# Screening cadmium-doped crystals for a specified change in volume per atom

It was to be found which of 11 cadmium-doped crystals reaches a change in volume per atom of 1.940 %, within 0.100 %. For this, the candidates were calculated one at a time with PBEsol, using VASP 6.6.1. From earlier calculations, the following values of distance to the site's neighbours are available for the candidates:

| candidate | crystal structure | defect | mean distance to neighbours (Å) |
|---|---|---|---|
| InAuTe2 | R3m | Cd-doped, cell of 28 atoms | 2.8236 |
| TiAl6W | C2/m | Cd-doped, cell of 24 atoms | 2.8263 |
| Al3Ga2InN6 | P3m1 | Cd-doped, cell of 36 atoms | 2.1898 |
| In2Ag9Au | P4/mmm | Cd-doped, cell of 24 atoms | 2.9118 |
| GaAlN2 | Cm | Cd-doped, cell of 36 atoms | 2.1719 |
| Al5As4P | R3m | Cd-doped, cell of 30 atoms | 2.5889 |
| LaMg2 | cubic Laves | Cd-doped, cell of 24 atoms | 3.0330 |
| In | fcc | Cd-doped, cell of 27 atoms | 3.2840 |
| In4CuAg | I422 | Cd-doped, cell of 24 atoms | 2.8995 |
| Li3Ag3Sn2 | Pmmm | Cd-doped, cell of 32 atoms | 2.9644 |
| In2Ag2Se3S | C2 | Cd-doped, cell of 32 atoms | 2.5994 |

For cadmium-doped crystals, a larger distance to the site's neighbours has been found in earlier results to go mostly with a smaller change in volume per atom. The choice was guided by this.

1. A value of -0.456 % was obtained for Cd-doped In, the first candidate.
2. Too low a result was obtained, and the next candidate, Cd-doped Al5As4P, was picked for its smaller distance to the site's neighbours of 2.5889 Å. Its result is 1.111 %.
3. The last two results, joined by a straight line, reach the target at a distance to the site's neighbours of about 2.2212 Å. The candidate nearest to this, Cd-doped Al3Ga2InN6 (2.1898 Å), gave 1.958 %.

This agrees with the target of 1.940 % within the tolerance, and the search was concluded with this crystal. In total, three runs were made.